# Finding the pressure that gives K3NaS2O8 (P-3m1) the wanted lattice parameter c

The question is simple to state: what pressure gives K3NaS2O8 (P-3m1) a lattice parameter c of 7.16 Å, to within 0.02 Å? Calculations with PBEsol in VASP provide the answer. The settings at which I am able to carry out runs are 0, 2.5, 5, 7.5 and 10 GPa.

My first run is at 0 GPa. The result is 7.29 Å. My result is too high at this point. Since pressure usually shortens the lattice parameters, the next setting should be 2.5 GPa. It gives 7.15 Å. This is within the tolerance, so the search ends here.